Which of 11 crystals that contain cadmium has a maximum instantaneous d-shell moment of 1.6 μB, within 0.1 μB? To find out, the maximum instantaneous d-shell moment is calculated with PBEsol+DMFT in w2dynamics 1.1.5 on the bands of Quantum ESPRESSO 7.5 for one candidate at a time. The atomic positions and cell shapes had already been relaxed with r2SCAN before the present calculations. DMFT describes the paramagnet at 600 K. As a starting point, earlier calculations supply the maximum lasting d-shell moment of each candidate, summarised below.

| candidate | structure | max. lasting moment of a d shell (μB) |
|---|---|---|
| Mn3CdGe2 | P6/mmm | 2.9 |
| MnCd2Re5Ge4 | Cmmm | 3.1 |
| CdTiO3 | R3c | 0.1 |
| ZnCd2Co6Si3 | Cmmm | 0.2 |
| MnCdO3 | I4/mcm | 2.9 |
| Mn2CdSe2S | Imm2 | 4.8 |
| Mn3Cd2Re3Ge4 | Cmmm | 3.1 |
| MnAlCdAgO4 | I-4 | 4.8 |
| CdCo2Si | P4/mmm | 0.2 |
| VCdO3 | I4/mcm | 0.5 |
| Mn2CdReGe2 | Cccm | 3.1 |

For crystals that contain cadmium, earlier results indicate that the maximum instantaneous d-shell moment is mostly larger where the maximum lasting d-shell moment is larger. The choice of candidates follows this trend.

The search opens with MnCd2Re5Ge4, which gives 3.3 μB. We are above the target, so a crystal with a smaller maximum lasting d-shell moment comes next. For VCdO3, with 0.5 μB, the value is 1.6 μB. Since the result falls within the tolerance, the search ends with this crystal.